We search 13 crystals that contain selenium for a density of 4.21 g/cm³. The tolerance is 0.10 g/cm³. Candidates are calculated one at a time with vdW-DF-C09 in SIESTA.

For each candidate, the mean atomic mass is already known:

\begin{tabular}{lr}
\hline
candidate & mean atomic mass (u) \\
\hline
Sc2Ge2Se5 (P-3m1) & 70 \\
SnPbSeS (Amm2) & 109 \\
Mo2TeSe2S (P3m1) & 85 \\
InSe (R3m) & 97 \\
ZrHf2TeSeS4 (Cm) & 87 \\
In2TeSe (Cm) & 109 \\
Pb2TeSe (Pmc2\_1) & 155 \\
TiPtSe2S2 (C2/m) & 78 \\
CsKCdSe2 (P-4m2) & 88 \\
ZrGaIn7Se7 (P3m1) & 95 \\
BeSe (zinc blende) & 44 \\
In4Te2SeS (P3m1) & 103 \\
Bi2Sb2Te3Se3 (Cm) & 128 \\
\hline
\end{tabular}

Among crystals that contain selenium, a higher mean atomic mass mostly goes with a higher density. Earlier results show this. It guides which candidate to try next. The search begins with SnPbSeS, which gives 7.00 g/cm³. Too high. The next choice is BeSe, whose mean atomic mass is lower, at 44 u. Its result is 4.24 g/cm³. This is the crystal we wanted. No further candidates are needed.